To find the pressure that gives Sr2HfTiO6 (P4/mmm) a density of 6.59 g/cm³ (within 0.03 g/cm³), we ran a series of PET-OMat-S calculations in UPET. Keep in mind that the calculations are available at 0, 5, 10, 15 and 20 GPa and at no other settings.

Starting at 15 GPa, we obtain 6.75 g/cm³. The current value is too high, and pressure raises the density. This points to 5 GPa as the next setting. The run gives 6.43 g/cm³. Drawing a straight line through the last two results, the target falls at about 10.0 GPa. The nearest setting we can use is 10 GPa. It gives 6.60 g/cm³. This falls inside the tolerance, so no further runs are needed. In total the search took three runs.